### Selecting from crystals that contain hafnium by maximum zone-centre phonon frequency without LO shift

Using PBE in the unnamed code, we calculate the maximum zone-centre phonon frequency without LO shift of 13 crystals that contain hafnium one at a time until one comes to 900.7 cm⁻¹, within 30.0 cm⁻¹.

As a guide, the following table lists the mean atomic mass of each candidate, which is known beforehand.

<table>
<tr><th>candidate</th><th>structure</th><th>mean atomic mass (u)</th></tr>
<tr><td>Sr2HfTiO6</td><td>Amm2</td><td>49.76</td></tr>
<tr><td>ZrHfZn2O6</td><td>Fm-3m</td><td>49.65</td></tr>
<tr><td>Sr2ZrHfO6</td><td>I4/m</td><td>54.09</td></tr>
<tr><td>ZrHfPb2O6</td><td>P4/mmm</td><td>78.01</td></tr>
<tr><td>HfTi3</td><td>P4/mmm</td><td>80.52</td></tr>
<tr><td>SrCaHf2O6</td><td>Amm2</td><td>58.07</td></tr>
<tr><td>HfTa2</td><td>cubic Laves</td><td>180.13</td></tr>
<tr><td>ZrHf</td><td>WC type</td><td>134.86</td></tr>
<tr><td>HfSO5</td><td>Pnma</td><td>41.51</td></tr>
<tr><td>ZrHfCN</td><td>Pmn2_1</td><td>73.93</td></tr>
<tr><td>LuHf</td><td>WC type</td><td>176.73</td></tr>
<tr><td>HfSi</td><td>Pnma</td><td>103.29</td></tr>
<tr><td>HfNbO4</td><td>Pmmn</td><td>55.90</td></tr>
</table>

Earlier results for crystals that contain hafnium show that those with a higher mean atomic mass mostly have a lower maximum zone-centre phonon frequency without LO shift. This guides the choice of the next candidate.

We calculate ZrHf first and obtain 125.3 cm⁻¹. Too low. The next candidate, HfSO5, has a lower mean atomic mass (41.51 u) and gives 1219.1 cm⁻¹. From a straight line through the last two results, the target should lie at a mean atomic mass of about 68.68 u. Among the remaining crystals, ZrHfCN is closest with 73.93 u. Its result is 680.7 cm⁻¹. Fitting a straight line to the last two results gives a mean atomic mass of about 60.68 u for the target. The best match left is SrCaHf2O6, with 58.07 u, and it gives 776.6 cm⁻¹. The result lies below the target. We therefore move to ZrHfZn2O6, with a lower mean atomic mass of 49.65 u, and obtain 886.4 cm⁻¹. The search is therefore over: this crystal meets the requirement.